### Matching a prescribed Young's modulus within a set of crystals that contain germanium

Which of 12 crystals that contain germanium has a Young's modulus of 39.8 GPa, within 9.0 GPa, is settled here by calculating the candidates one after another with PET-MAD-S 1.6 in UPET. Earlier calculations give the mean nearest-neighbour distance of each candidate, as listed below.

```
candidate	mean nearest-neighbour distance (Å)
Hf5GeN8 (R-3m)	2.080
Ru4Si3Ge (R3)	2.391
Si4Ge4SnPb3 (P1)	2.495
ZnGeN2 (R3m)	1.869
W10Si5Ge (Fmm2)	2.514
ZrHfGeN (R3m)	2.393
La2InAu2Ge (P3m1)	2.872
Ge5PbC6 (P3m1)	1.995
Na2CdGe (F-43m)	3.021
HfSi3Ge2C2 (Cmm2)	2.055
Si6Ge7Sn (R3m)	2.414
Mg2Ge2SeC2S (Fmm2)	2.125
```

As earlier results for crystals that contain germanium show, those with a larger mean nearest-neighbour distance tend to have a lower Young's modulus, which serves as a guide in choosing candidates.

Starting with La2InAu2Ge, the calculation gives 65.5 GPa. Next comes Na2CdGe, chosen for its larger mean nearest-neighbour distance of 3.021 Å because the last result was too high, and it yields 45.4 GPa. This meets the target: Na2CdGe gives 45.4 GPa, reached after two runs.